The task is to find, among 10 crystals of space group F-43m, one with a minimum direct gap of 2.788 eV within 0.200 eV. Each candidate is calculated in turn with PBE in Quantum ESPRESSO 7.5. The crystal structures were relaxed beforehand with another method, PBEsol. The mean atomic mass of each candidate is already known:

| candidate | mean atomic mass (u) |
|---|---|
| SiGeO4 | 27.45 |
| NaIn5S8 | 60.97 |
| ZrSiO4 | 30.55 |
| LaTiAlGeO6 | 38.24 |
| LaTiAlPbO6 | 51.70 |
| SnSiO4 | 35.13 |
| LaTiAlSnO6 | 42.85 |
| Be4TeO7 | 22.97 |
| Mg4SiGeO8 | 23.28 |
| CaAlPbBiO6 | 57.92 |

Guide for the choice: in earlier results for crystals of space group F-43m, the minimum direct gap is mostly smaller where the mean atomic mass is higher.

The search begins with LaTiAlSnO6, which gives 2.147 eV.

To bring the value up, SnSiO4 is taken next, since its mean atomic mass is lower (35.13 u). The result is 3.000 eV.

The straight line through the last two points meets the target at a mean atomic mass near 37.05 u. The candidate closest to this is LaTiAlGeO6 (38.24 u): 2.734 eV.

That matches the target of 2.788 eV, and the search stops after three runs.